Goal: the biaxial strain in the (0001) plane at which the volume per atom of Ca2N (R-3m) reaches 23.5 Å³, within 0.1 Å³. Calculations use PBEsol in the unnamed code. The choice is limited to -1.5, -0.75, 0, +0.75 and +1.5 %. Runs at other settings are not possible.

The first run is at 0 %. It gives 23.2 Å³. Stretching a crystal usually gives it more volume. The value so far is too low. So +1.5 % is tried next. It gives 23.8 Å³. A straight line through the last two runs reaches the target at about +0.75 %. The nearest available setting is +0.75 %. It gives 23.5 Å³. This lies within the tolerance. The search ends.

Below is the full list of runs, kept in the order they were made.

```
strain (%)	volume per atom (Å³)
0	23.2
1.5	23.8
0.75	23.5
```